We are looking for a crystal among 12 crystals that contain boron whose band gap is 0.905 eV, to within 0.060 eV. Each candidate is calculated with HSE06 in VASP 6.6.1, one after the other. Before these calculations, the structures had already been relaxed with LDA. To guide the choice, the table gives the mean atomic mass of every candidate, which we already have.

| candidate | structure | mean atomic mass (u) |
|---|---|---|
| AlB3As2P2 | R3m | 33.9 |
| AlGa3B2Sb5As | Cm | 78.5 |
| B2SbAs | R3m | 54.6 |
| Al3BN4 | P-43m | 18.5 |
| AlIn3B2As6 | Cm | 70.2 |
| Ga3B3Sb5As | Cm | 77.1 |
| CuBSe2 | P3m1 | 58.1 |
| Al3BSb4 | P-4m2 | 72.3 |
| Al3BAs4 | R3m | 48.9 |
| LiBS2 | P3m1 | 20.5 |
| In3BN4 | Cm | 51.4 |
| Ga3In2BSb6 | P3m1 | 98.3 |

For crystals that contain boron, previous results suggest that the mean atomic mass and the band gap tend to move in opposite directions: a higher mean atomic mass mostly means a smaller band gap. The search makes use of this. For the first candidate, CuBSe2, the result is 0.000 eV. This falls short of the target. A candidate with a lower mean atomic mass is needed, and AlB3As2P2, with a mean atomic mass of 33.9 u, gives 0.924 eV. This is within the tolerance, so this crystal is the one sought.